**Searching crystals that contain oxygen for a crystal of given density**

Out of 9 crystals that contain oxygen, which has a density of 5.887 g/cm³, within 0.100 g/cm³? I computed candidates one after another with PBEsol in the unnamed plane-wave code.

Each candidate's mean atomic mass is known in advance:

| candidate | mean atomic mass (u) |
|---|---|
| InWO3 (cubic perovskite) | 69 |
| HfSnO4 (Cmmm) | 60 |
| Zr2Hf2GeO10 (R-3m) | 51 |
| Ba2SrTi3O9 (P-3m1) | 43 |
| Ba3Bi2O6 (I4/mmm) | 84 |
| WO (Pm-3m) | 100 |
| CaRuO3 (Imma) | 38 |
| SiGeO4 (Pmmm) | 27 |
| Sr2LaRuO6 (R-3) | 51 |

Earlier results for crystals that contain oxygen show that a higher mean atomic mass mostly goes with a higher density, which guides the choice here. First up: Zr2Hf2GeO10, giving 8.185 g/cm³. Above the target. A lower mean atomic mass is tried with SiGeO4 (27 u), which gives 5.275 g/cm³. A linear estimate from the last two points gives a mean atomic mass of about 32 u. CaRuO3 (38 u) is nearest and gives 5.597 g/cm³. Too low. A higher mean atomic mass should help, so the next candidate is Ba2SrTi3O9, with a mean atomic mass of 43 u. It gives 5.862 g/cm³. This crystal fits, so the search stops.